**Finding the biaxial strain in the (0001) plane at which ZnSiN2 (R3m) reaches a target bulk modulus**

We want to know at which biaxial strain in the (0001) plane the bulk modulus of ZnSiN2 (R3m) comes to 195.93 GPa, allowing 2.00 GPa either way. PBE+D3(BJ) calculations in Quantum ESPRESSO will tell us. Keep in mind that runs exist for -1.5, -0.75, 0, +0.75 and +1.5 % only.

The first run, at 0 %, gives 178.40 GPa.

Too low so far. Since one run says nothing about the direction, we add a run at -1.5 %. It gives 194.91 GPa. This is within the tolerance, so the search ends here.